### The volume per atom of HfWSiC (R3m) as the biaxial strain in the (0001) plane is varied

We want to know the biaxial strain in the (0001) plane for which the volume per atom of HfWSiC (R3m) comes to 13.63 Å³ within 0.03 Å³. Calculations with PET-OMAD-S, carried out in UPET 0.3.1, will tell us. The calculations in this exercise can only be run at the following settings: -3, -2, -1 and 0 %.

As a starting point we take −3 %, and the result is 13.55 Å³.
Our current result is too low, and we know that stretching a crystal usually gives it more volume. This tells us which side of the range to search, and the next run, with −2 %, gives 13.69 Å³.
At this point the search stops without success: the settings −3 % and −2 % are adjacent, their results bracket the target of 13.63 Å³, and both lie outside the tolerance. The nearest result belongs to −2 % and is 13.69 Å³. A straight line through the two points crosses the target near −2.4 %.